# Screening of crystals of space group R3 for a specified Debye temperature

Among 11 crystals of space group R3, the crystal with a Debye temperature of 616.8 K, within 10.0 K, was searched for by calculating candidates individually with r2SCAN in the unnamed code. The mean atomic mass of every candidate is known in advance and is given in the following table.

| candidate | mean atomic mass (u) |
|---|---|
| Si13Sn | 34.6 |
| Ir4SiGe3 | 126.9 |
| MgZnGe2O6 | 33.1 |
| AlGa2InO6 | 37.7 |
| NaLiNb2O6 | 31.2 |
| LaScFeBiO6 | 54.5 |
| ScGa5N6 | 39.8 |
| ScAl2InO6 | 31.0 |
| Y3AlO6 | 39.0 |
| Gd3GaO6 | 63.7 |
| Lu2AlGaO6 | 54.3 |

Earlier data for crystals of space group R3 suggest that the mean atomic mass and the Debye temperature vary in opposite directions: where the mean atomic mass is higher, the Debye temperature is mostly lower. The choice of candidates followed this pattern. The initial candidate was ScGa5N6, whose Debye temperature came out at 584.0 K. With the result below the target, the search moved to MgZnGe2O6, whose mean atomic mass is lower at 33.1 u, and obtained 617.2 K. As the value lies within the tolerance, this is the crystal sought, found after two runs.